# Finding the share of Hf replaced by Zr that sets the lattice parameter c of HfS2 (R-3m)

The target is a lattice parameter c of 18.4091 Å for HfS2 (R-3m), within 0.0020 Å. The setting to vary is the share of Hf replaced by Zr. Each run uses HSE06+D3 in VASP 6.6.1. The available settings are 0, 25, 50, 75 and 100 %, and no others.

The calculation at 100 % comes first. It gives 18.3880 Å. The first value was too low, and it came from an end setting. Only one direction is open. The next run uses 75 % and gives 18.4001 Å.

Draw a straight line through the last two results. It meets the target near 56 %. So the next run is at 50 %, which gives 18.4104 Å. This meets the target 18.4091 Å. No further runs are needed.